At which biaxial strain in the (001) plane does the mean nearest-neighbour distance of Al4Bi2O9 (Pbam) reach 1.864 Å, within 0.001 Å? We answer this with PET-OMAD-S calculations in UPET. Calculations are available only at -1, 0, +1 and +2 %.

The first run, at 0 %, gives 1.858 Å.

The current value is too low, and stretching a crystal usually moves its atoms apart. The search therefore moves to +2 %, with 1.864 Å. This satisfies the tolerance, and the search is complete after two runs.